Our aim is a volume per atom of 11.569 Å³ for Lu3TaO7 (C222_1), within 0.020 Å³, by choosing the share of Lu replaced by Sc. We find the right setting through PBEsol calculations done with VASP. Keep in mind that runs are possible at 0, 33.3, 66.7, 83.3 and 100 % and at no other settings.

Our starting point is 66.7 %. There the result is 11.680 Å³. The value is above the target. With only one run we cannot yet tell the direction, so we try 0 % next, which gives 12.677 Å³.

The last step went the wrong way, so we try 83.3 %, on the other side. This gives 11.620 Å³. The last step went the right way but not far enough, so we go further, to 100 %. This gives 11.558 Å³. The result is within the tolerance of the target value, so no further runs are needed. In total the search took four runs.